We look for the share of Ga replaced by In at which Al4Ga3As6P (Cm) has a band gap of 1.69 eV. A result within 0.02 eV of this counts as a match. All runs use r2SCAN in VASP 6.6.1. Before these calculations, the crystal structures had been relaxed with PBE. Only the following settings are open to us for calculations: 0, 33.3, 66.7 and 100 %. Any answer must come from one of these.

The search starts at 66.7 %, where the result is 1.39 eV.

We are too low so far. A single run does not show which way to go, so a second run at 0 % is needed. It gives 1.68 eV. This is close enough to the target of 1.69 eV, so the search ends after two runs.